### Selecting one of the crystals that contain calcium by band gap

Which of 13 crystals that contain calcium has a band gap of 1.905 eV, within 0.200 eV? To answer this, candidates are calculated one after another using PBE+D3 in SIESTA 5.4.2.

The table below lists the known mean atomic mass of each candidate.

```
candidate          structure  mean atomic mass (u)
CaCdCl4                 C2/m                  49.0
BaCaBr2F2                R3m                  62.5
CaCdC2O6                 R-3                  27.3
CaAs2O6                P-31m                  31.8
RbCaF3      cubic perovskite                  36.5
CaMgGe          half-Heusler                  45.7
Ca2SnO4                 Pbam                  37.6
CaCd2As2               P-3m1                  82.9
BaCaMg4Bi4              P2/m                 111.1
CaMgF4                  Cmcm                  23.4
CaZn2P2                P-3m1                  46.6
CaSe               rock salt                  59.5
Ca3SbN                 Pm-3m                  51.2
```

Among crystals that contain calcium, a higher mean atomic mass has mostly gone with a smaller band gap in earlier results. This trend is used to choose which candidate to try.

A first calculation, for CaAs2O6, returns 2.872 eV. This is too high, so a crystal with a higher mean atomic mass comes next: CaMgGe, whose mean atomic mass is 45.7 u. It gives 0.881 eV. Linear estimate from the last two results: mean atomic mass about 38.6 u. Closest remaining candidate: Ca2SnO4, at 37.6 u. Result: 2.587 eV. The search ends without a match. Judging by the results so far and the rule used to guide the search, the sought crystal should have a mean atomic mass between 37.6 u and 45.7 u, yet none of the untried candidates falls within that range. The closest result was that of Ca2SnO4, at 2.587 eV.